At which biaxial strain in the (110) plane does TiTaRu2 (P4/mmm) reach a density of 12.23 g/cm³, within 0.02 g/cm³? This is answered with PBEsol calculations in VASP. Only the settings -2, -1, 0, +1 and +2 % are available for calculation.

The first run, at +2 %, gives 11.89 g/cm³. The last result was too low. The relevant physical fact is that stretching a crystal usually lowers its density. Accordingly, 0 % was chosen next. This run gave 12.12 g/cm³. A linear estimate gives about -1.0 %. The nearest setting that can be used is -1 %. It gives 12.23 g/cm³. This result matches the target of 12.23 g/cm³ within the tolerance. The search ends here, after three runs.